Finding a crystal with a chosen electron affinity among films that contain phosphorus

This section searches 13 films that contain phosphorus for an electron affinity of 4.041 eV, with a tolerance of 0.040 eV. The electron affinity is calculated for each candidate in turn, with PBEsol in Quantum ESPRESSO.

For each candidate, the band gap is already known from earlier calculations:

| candidate | crystal structure | film | band gap (eV) |
|---|---|---|---|
| Al2Ga2P3Cl3(100) | C2 | 15.4 Å | 1.20 |
| Cd2PI(11-20) | P3m1 | 10.9 Å | 0.97 |
| AlGa2Sb2P(11-20) | P3m1 | 4.2 Å | 1.41 |
| GaIn3As2P2(010) | Cm | 10.4 Å | 0.87 |
| In5As2P3(11-20) | R3m | 6.3 Å | 0.47 |
| Ga4InP5(010) | Cm | 3.9 Å | 1.77 |
| Ga2InSbP2(11-20) | P3m1 | 6.1 Å | 0.21 |
| Ga4InAs2P3(010) | Cm | 4.0 Å | 1.65 |
| Al5As2P3(11-20) | R3m | 7.9 Å | 1.15 |
| RbBa2PCl2(11-20) | P-6m2 | 6.7 Å | 0.43 |
| GaInP2(11-20) | R3m | 8.0 Å | 1.26 |
| Ga3As2P(100) | Pmn2_1 | 7.9 Å | 0.99 |
| Cd2PCl(11-20) | R3m | 6.5 Å | 1.50 |

Earlier results for films that contain phosphorus show that those with a larger band gap mostly have a smaller electron affinity. This guides the choice of the next candidate. The search starts with Ga4InP5(010), whose electron affinity comes out as 3.777 eV. Since the value is too low, the search turns to a smaller band gap, choosing Ga4InAs2P3(010) (1.65 eV). It gives 3.730 eV. This step, to Ga4InAs2P3(010), went against the rule of thumb and away from the target. The band gap is therefore not everything, and the search continues. To bring the value up, a crystal with a smaller band gap is chosen: AlGa2Sb2P(11-20), at 1.41 eV. It gives 3.807 eV. The value falls short of the target. Next is GaInP2(11-20), which has a smaller band gap (1.26 eV), and it gives 4.062 eV. This is the crystal the search was looking for, found after four runs.